Finding a target Debye temperature among crystals that contain phosphorus

The target is a Debye temperature of 282.8 K, with a tolerance of 20.0 K. The candidates are 13 crystals that contain phosphorus. The Debye temperature comes from PBEsol calculations in VASP 6.6.1, one crystal at a time. Each candidate is listed below with its mean atomic mass, which is already known.

| candidate | structure | mean atomic mass (u) |
|---|---|---|
| NaP3 | R-3m | 28.98 |
| B2SbP | P-4m2 | 43.59 |
| LaPO4 | I4_1/amd | 38.98 |
| AlIn3As3P | Amm2 | 78.40 |
| In4SbP2N | Pmm2 | 82.12 |
| Al3InP4 | I-42m | 39.96 |
| Ga4P3N | P-43m | 48.23 |
| Al4PN3 | R3m | 22.62 |
| YScP2O8 | I-4m2 | 26.98 |
| Ba2SbPO6 | Fm-3m | 52.34 |
| Ga4Sb2AsP | P3m1 | 78.54 |
| GdP | rock salt | 94.11 |
| AlIn2P3 | I-4m2 | 58.26 |

The choice is guided by earlier results for crystals that contain phosphorus. In these, a higher mean atomic mass mostly comes with a lower Debye temperature.

The first candidate is In4SbP2N. Its Debye temperature comes out at 256.6 K. Below the target. The search turns to Ga4Sb2AsP, whose mean atomic mass is 78.54 u, a lower value. Its result is 289.9 K. The crystal meets the target. No further candidates are needed.